## Finding the biaxial strain in the (0001) plane that gives AlInO3 (R3m) a set volume per atom

Target: a volume per atom of 11.055 Å³ for AlInO3 (R3m), within 0.030 Å³. Calculations with MACE-MPA-0 in MACE search over biaxial strain in the (0001) plane. Only the settings -2.4, -1.2, 0, +1.2 and +2.4 % are available for runs.

The first run, at -2.4 %, gives 10.888 Å³.

It is known that stretching a crystal usually gives it more volume. With the current value too low, the next setting is 0 %, giving 11.226 Å³.

A linear estimate from the last two runs puts the target near -1.2 %. The closest setting, -1.2 %, yields 11.058 Å³.

This is within tolerance of the target, 11.055 Å³, and the search ends after three runs.